**Selection from crystals that contain gallium by maximum zone-centre phonon frequency without LO shift**

The question was which of 11 crystals that contain gallium has a maximum zone-centre phonon frequency without LO shift of 595.16 cm⁻¹, within 20.00 cm⁻¹. The maximum zone-centre phonon frequency without LO shift was calculated with PET-OMat-S in UPET 0.3.1, for one candidate at a time. The table below gives the volume per atom for each candidate, as obtained in earlier calculations.

| candidate | volume per atom (Å³) |
|---|---|
| GaSnTe2 (P4/mmm) | 29.695 |
| LaGa5Pt (P4/mmm) | 20.296 |
| Ga2CS (R3m) | 16.453 |
| AlGa5As6 (C222) | 23.772 |
| Ga2Fe9Si (I4/mmm) | 11.515 |
| Mn2Al2GaPb (P4mm) | 16.991 |
| Al2Ga3As2P3 (R3m) | 21.953 |
| AlGa2AsN4 (P-42m) | 12.462 |
| AlGa3InN5 (Cm) | 10.229 |
| Ga4FeAgSe8 (C2) | 25.325 |
| Ga2In4As5N (C2) | 24.875 |

For crystals that contain gallium, a larger volume per atom has been found in earlier results to go mostly with a lower maximum zone-centre phonon frequency without LO shift. The choice was guided by this.

1. For Al2Ga3As2P3, the first candidate, the maximum zone-centre phonon frequency without LO shift came out as 435.27 cm⁻¹.
2. Too low, so the search moved to a smaller volume per atom, choosing Ga2CS at 16.453 Å³. It gave 598.65 cm⁻¹.

The target of 595.16 cm⁻¹ is met within the tolerance, so this crystal is the one that was sought.